# Locating a chosen volume per atom within crystals of four elements

To find which of 10 crystals of four elements has a volume per atom of 10.3 Å³ within 0.7 Å³, I calculated the candidates one by one with PET-MAD-S 1.6 in UPET 0.3.1.

The following table lists the mean atomic mass of each candidate, which was known before the search.

| candidate | mean atomic mass (u) |
|---|---|
| AlGaIn2P4 (Pm) | 56.28 |
| AlGaIn2S6 (Cm) | 51.87 |
| GaIn3Sb3P (R3m) | 101.30 |
| NaTlSn2I6 (P4/mmm) | 122.62 |
| SrHfMoO6 (F-43m) | 50.89 |
| ZrTi3Nb2N6 (P4/mmm) | 42.06 |
| TaW3Si3Ge (Pmm2) | 111.17 |
| W2MoSi3Ge3 (C2) | 85.09 |
| Ba2MgInSi2 (Pmm2) | 78.33 |
| AlGa5As3P3 (Pm) | 57.77 |

Among crystals of four elements, a higher mean atomic mass has mostly gone with a larger volume per atom in earlier results, and I chose candidates accordingly. The first candidate is W2MoSi3Ge3, whose volume per atom comes out as 14.1 Å³. Because this is too high, I picked Ba2MgInSi2 next, with a lower mean atomic mass (78.33 u). The calculation yields 30.6 Å³. Contrary to expectation, Ba2MgInSi2 ends up further from the target, a reminder that the mean atomic mass is not all that counts. I continued from this point. To bring the result down, I turned to ZrTi3Nb2N6, which has a lower mean atomic mass of 42.06 u. Its result is 10.5 Å³. With this result, the crystal meets the target value 10.3 Å³, and no further candidates were needed.